Using PBEsol as run in CP2K, calculations are performed for PtP2 (Pa-3) at several values of the biaxial strain in the (001) plane until its volume per atom lies within 0.060 Å³ of 15.133 Å³. It should be kept in mind that the runs are restricted to the settings -1.5, 0, +1.5 and +3 %.

The initial run is made at 0 % and gives 15.512 Å³. Stretching a crystal usually gives it more volume, as is known from physics. With the current value too high, this fixes the side on which the next setting lies, and -1.5 % was therefore run. Its result was 15.135 Å³. This is close enough to the target to end the search, which took two runs in total.